**Identifying a crystal with a set refractive index among crystals of space group P-6m2**

Which of 8 crystals of space group P-6m2 has a refractive index of 2.52, within 0.06? We calculate refractive index for one candidate at a time, at the r2SCAN level with the unnamed code. The table below lists the band gap of each candidate, known from earlier calculations.

```
candidate	band gap (eV)
KCaCO3F	5.0
KSrCO3F	4.7
WN2	1.2
Pb4Se3S	1.5
Mg4Se3S	2.9
La2HS2F	2.4
HfSiO4	5.3
KCdCO3F	2.7
```

For crystals of space group P-6m2, earlier results show that a larger band gap mostly goes with a lower refractive index. This trend guides the choice of the next candidate.

1. For KCdCO3F, the first candidate, the calculated refractive index is 1.62.
2. Next is WN2, whose band gap of 1.2 eV is smaller. Its result is 3.64.
3. Linear estimation from the latest pair suggests a band gap near 2.0 eV, so La2HS2F (2.4 eV) is next, yielding 2.43.
4. Since the value is too low, Pb4Se3S is tried next, having a smaller band gap of 1.5 eV. It yields 3.08.

Combining the completed calculations with the search criterion places the band gap of the sought crystal between 1.5 eV and 2.4 eV. None of the untested candidates lies within this window. Among the crystals computed so far, La2HS2F came closest, with 2.43.